## Computational search for a given density in crystals with the Heusler structure

PBEsol calculations in Quantum ESPRESSO are used to identify, among 11 crystals with the Heusler structure, a crystal whose density equals 7.978 g/cm³ within 0.200 g/cm³. One candidate is calculated at a time. For every candidate, the mean atomic mass is already available and is listed below.

| candidate | mean atomic mass (u) |
|---|---|
| LiPd2Si | 62 |
| NiCu2Sn | 76 |
| TiPd2Ir | 113 |
| TiNbRu2 | 86 |
| Ca2AuAs | 88 |
| Ni2AgSn | 86 |
| Ni2CuSn | 75 |
| TiZn2Ni | 59 |
| Ni2AuSn | 108 |
| CuAu2Sn | 144 |
| CoNi2Si | 51 |

Candidates are selected on the basis that, for crystals with the Heusler structure, earlier results mostly link a higher mean atomic mass with a higher density.

For NiCu2Sn, chosen as the starting candidate, the density is found to be 9.489 g/cm³.

The result lies above the target, and the next candidate is therefore TiZn2Ni, whose mean atomic mass is lower at 59 u. A value of 7.641 g/cm³ is obtained.

A linear estimate from the last two results puts the target near a mean atomic mass of 62 u. The nearest remaining candidate, LiPd2Si, with 62 u, yields 8.109 g/cm³.

The target of 7.978 g/cm³ is thus met by this crystal, and no further candidates were examined.